Which strain along [010] under uniaxial stress gives W3MoO12 (Pmm2) the wanted uniaxial stress

I looked for the strain along [010] under uniaxial stress at which the uniaxial stress of W3MoO12 (Pmm2) comes to 3.9 GPa, within 0.5 GPa, using PET-OMAD-S in UPET. Runs are possible only at -2.4, -1.2, +1.2 and +2.4 %.

Run one, at −2.4 %: −4.8 GPa. The value so far is too low. Since more stretching needs more tensile stress, the next run was +1.2 %, which gave 2.4 GPa. A straight line through the last two runs reaches the target at about +1.9 %. The nearest available setting is +2.4 %, which gives 4.8 GPa. Between the neighbouring settings +1.2 % and +2.4 %, the result crosses 3.9 GPa, but neither one is within the tolerance. So no available setting meets the target. The closest result is 4.8 GPa, from +2.4 %. Linear interpolation puts 3.9 GPa at about +1.9 %.